We look for the pressure at which Ge (diamond) has a longitudinal speed of sound of 5.04 km/s, within 0.01 km/s, using PBEsol in Quantum ESPRESSO. Only the settings 0, 0.5, 1 and 2 GPa are available for runs.

The search begins with a run at 2 GPa, which gives 5.16 km/s. Since the first run already used a setting at the edge of the range and gave too high a value, only one direction is left. The run with 1 GPa gives 5.08 km/s. A straight line through the two latest results hits the target at about 0.50 GPa. The closest setting is 0.5 GPa, with a result of 5.04 km/s. The result lies within the tolerance, and the search is done after three runs.